## Target band gap among crystals of space group R3c that contain sulfur

Which of 13 crystals of space group R3c that contain sulfur has a band gap of 0.6 eV, within 0.1 eV? The band gap is calculated with PBE in VASP, one candidate at a time. From earlier calculations, the candidates have the following mean nearest-neighbour distances.

```
candidate	mean nearest-neighbour distance (Å)
Ag3BiS3	2.464
ZnGeS3	2.363
LiSbS3	2.505
AlGaS3	2.398
MnGeS3	2.354
Ag3SbS3	2.445
TaAgS3	2.364
ScGaS3	2.402
K3SbS4	2.689
LiTaS3	2.383
ZnSiS3	2.289
LiVS3	2.239
Ag3PS3	2.282
```

For crystals of space group R3c that contain sulfur, earlier results link a larger mean nearest-neighbour distance mostly to a larger band gap. The next candidate is picked accordingly.

The first candidate is ZnGeS3, with a band gap of 0.0 eV. Below the target, so a larger mean nearest-neighbour distance is needed: Ag3BiS3, at 2.464 Å, gives 0.9 eV. Linear estimate from the last two results: mean nearest-neighbour distance about 2.430 Å. Closest remaining: Ag3SbS3 at 2.445 Å, result 0.9 eV. The result is too high. LiTaS3, with the smaller mean nearest-neighbour distance of 2.383 Å, follows and gives 0.9 eV. Too high. Next is TaAgS3, whose mean nearest-neighbour distance is smaller (2.364 Å). Result: 0.7 eV. So this crystal is the one sought.